We search 16 crystals that contain tin for one with a Fermi velocity of 2.45 ×10⁵ m/s. A deviation of up to 0.30 ×10⁵ m/s is accepted. Each candidate is calculated in turn with rev-vdW-DF2 in VASP 6.6.1.

The mean atomic mass of all candidates is already available. It is listed below.

| candidate | structure | mean atomic mass (u) |
|---|---|---|
| CdSnTeSe | R3m | 109.4 |
| GeSn2C | P-4m2 | 80.5 |
| SnPbSbCl | Amm2 | 120.8 |
| VSiSnC | P3m1 | 52.4 |
| VGeSnC | P3m1 | 63.6 |
| SiSnN2 | P-6m2 | 43.7 |
| SnTeSe | P3m1 | 108.4 |
| CdSnTeS | Amm2 | 97.7 |
| CoRu2Sn | Heusler | 94.9 |
| SiSnAsP | R3m | 63.2 |
| ZnSnSe2 | P4mm | 85.5 |
| CdSnBiSb | Pmm2 | 140.5 |
| CuAgSn2 | P4mm | 102.2 |
| SnPbPF | Amm2 | 94.0 |
| TiSiSnC | R3m | 51.7 |
| NbSiSnC | Pmm2 | 62.9 |

We use a rule from earlier results for crystals that contain tin. In these crystals, the Fermi velocity mostly rises with the mean atomic mass. So a higher mean atomic mass points to a higher Fermi velocity.

1. The first candidate is SnPbSbCl. Its Fermi velocity comes out at 6.78 ×10⁵ m/s.
2. This is above the target. A lower mean atomic mass should help. VGeSnC has a mean atomic mass of 63.6 u, and its result is 5.13 ×10⁵ m/s.
3. The result is too high. The search moves to a lower mean atomic mass. The next candidate is TiSiSnC, at 51.7 u. It yields 2.33 ×10⁵ m/s.

The result lies within the tolerance. So this is the crystal sought.